The biaxial strain in the (010) plane required for a chosen density in WMo2Si6 (C222)

Our task is to locate the biaxial strain in the (010) plane that brings the density of WMo2Si6 (C222) to 7.484 g/cm³, within 0.010 g/cm³, by means of PBEsol calculations in VASP. Runs may be carried out at -1, -0.5, 0, +0.5 and +1 %, and at no other settings.

Starting at 0 %, we obtain 7.568 g/cm³. As the value found so far is too high and stretching a crystal usually lowers its density, the search continues with +0.5 %. The result at this setting is 7.511 g/cm³. We have moved the right way but have not yet gone far enough. A run at +1 % gives 7.453 g/cm³. The search ends without a suitable setting. The results for +0.5 % and +1 %, which are adjacent settings, lie on either side of 7.484 g/cm³, yet neither is within the tolerance. Of the two, +0.5 % comes closest, giving 7.511 g/cm³. Interpolating linearly between them, one would reach the target at about +0.73 %.

The runs described above are collected in the following table, in the order in which they were carried out.

| strain (%) | density (g/cm³) |
|---|---|
| 0 | 7.568 |
| 0.5 | 7.511 |
| 1 | 7.453 |